The aim is to find the biaxial strain in the (0001) plane at which the volume per atom of VW3S8 (P-6m2) reaches 16.951 Å³, within 0.030 Å³. Calculations with PBE+D3(BJ) in GPAW 26.7.0 answer this. The set of possible settings was limited to -2.25, -1.5, -0.75 and 0 %.

Run one is at 0 %, with a result of 17.177 Å³.

The result so far is too high. It is known that stretching a crystal usually gives it more volume. The next run therefore uses -1.5 %. It gives 16.752 Å³.

The last two runs suggest, on a straight line, a setting of about -0.80 %. The closest available choice is -0.75 %, which gives 16.964 Å³.

This is close enough to the target value of 16.951 Å³. The search therefore ends.